Among 11 crystals that contain osmium, a crystal is sought whose maximum zone-centre phonon frequency without LO shift is 173 cm⁻¹, within 20 cm⁻¹. Each candidate is calculated in turn with PBE, using CP2K 2026.2.

The volume per atom of every candidate is known from previous calculations and is tabulated as follows.

| candidate | structure | volume per atom (Å³) |
|---|---|---|
| RuOsAs4 | P2/m | 17.450 |
| OsB2 | P6_3/mmc | 9.075 |
| ZrOs | CsCl type | 17.773 |
| OsO3 | ReO3 type | 13.177 |
| TiOs | CsCl type | 14.790 |
| VAlOs2 | Heusler | 13.620 |
| OsSi | P2_13 | 13.667 |
| CaOsO3 | I4/mcm | 11.924 |
| AlOs2Mo | Heusler | 14.445 |
| Ni2OsSi | Heusler | 12.043 |
| NbAlOs2 | Heusler | 14.981 |

Previous calculations on crystals that contain osmium show a tendency for the maximum zone-centre phonon frequency without LO shift to be lower when the volume per atom is larger, and this informs the selection. Starting with Ni2OsSi, the result is 216 cm⁻¹. Since the result is too high, VAlOs2 is chosen next for its larger volume per atom of 13.620 Å³. The result is 346 cm⁻¹. The result for VAlOs2 does not follow the rule of thumb and lies further from the target. Factors other than the volume per atom must matter, so the search is continued. As the value is above the target, NbAlOs2 is tried next, having a larger volume per atom (14.981 Å³). It yields 302 cm⁻¹. The result exceeds the target, so the search turns to a larger volume per atom. With RuOsAs4, whose volume per atom is 17.450 Å³, the value is 301 cm⁻¹. As the value is above the target, ZrOs is tried next, having a larger volume per atom (17.773 Å³). It yields 178 cm⁻¹. This crystal fulfils the requirement. No further candidates are examined.